### Finding a crystal with a set longitudinal speed of sound among crystals that contain aluminium

This part of the report searches 14 crystals that contain aluminium for one with a longitudinal speed of sound of 7.214 km/s, within 0.100 km/s, and the longitudinal speed of sound of each candidate is calculated in turn with PBEsol in the unnamed plane-wave code.

The table below gives the mean nearest-neighbour distance for each candidate, taken from earlier calculations.

```
candidate    structure  mean nearest-neighbour distance (Å)
ThAlRh           P-62m                               2.7808
Ta2Al3C4      P6_3/mmc                               2.0480
TaAlNiIr          P4mm                               2.5562
AlGa2In2Sb5      I-4m2                               2.6962
Sr2MnAlO5F        Pmmm                               2.0342
Al2Ru             Pnma                               2.5568
InAlSb2            R3m                               2.7027
AlInS3             R3c                               2.4201
Al2AsP          Pmn2_1                               2.3889
Al3CoCu           P3m1                               2.4091
Al2InAs2P        I-4m2                               2.4551
Zr4AlSiN2        P-6m2                               2.4069
Al6As5P           P3m1                               2.4319
AlGa2InSb4        P3m1                               2.6770
```

Since earlier results for crystals that contain aluminium show that a larger mean nearest-neighbour distance generally comes with a lower longitudinal speed of sound, this was used as a guide in the search.

Starting with Sr2MnAlO5F, the longitudinal speed of sound comes out as 7.678 km/s. This is too high, so the next candidate should have a larger mean nearest-neighbour distance: Ta2Al3C4, with a mean nearest-neighbour distance of 2.0480 Å, which gives 7.259 km/s. Since this result lies within the tolerance, this crystal is the one being looked for, and the search was complete after two runs.